An effective electron mass of 0.328 mₑ, within 0.060 mₑ, is wanted from one of 13 crystals that contain oxygen. Calculations with PBEsol in CP2K test the candidates one after another. The minimum direct gap of every candidate is known from earlier calculations. The table lists them.

```
candidate           minimum direct gap (eV)
ScZnAlO4 (R3m)                         2.42
SnO2 (P6_222)                          1.71
Rb3TaNb2O9 (Cm)                        2.57
Ba2SrZr3O9 (Pmm2)                      3.43
Ge3SnO8 (P2/m)                         0.59
Ta3VN4O4 (Cm)                          1.56
SiGe2SnO8 (Pm)                         1.55
YTaO4 (I4_1/a)                         4.72
Y3GeN3O2 (Fmm2)                        2.40
Na2TaNbO6 (P4/mmm)                     1.98
TiO2 (P4_2/nmc)                        2.43
ZrSiGeO6 (P2)                          4.57
CeO2 (fluorite)                        2.17
```

Among crystals that contain oxygen, those with a larger minimum direct gap mostly have a larger effective electron mass, according to earlier results. The search follows this.

Starting with SiGe2SnO8, we obtain 0.236 mₑ.

Since the value is too low, the next candidate has a larger minimum direct gap. That is SnO2, with 1.71 eV. Its result is 0.365 mₑ.

The target was 0.328 mₑ, and this crystal meets it. We stop after two runs.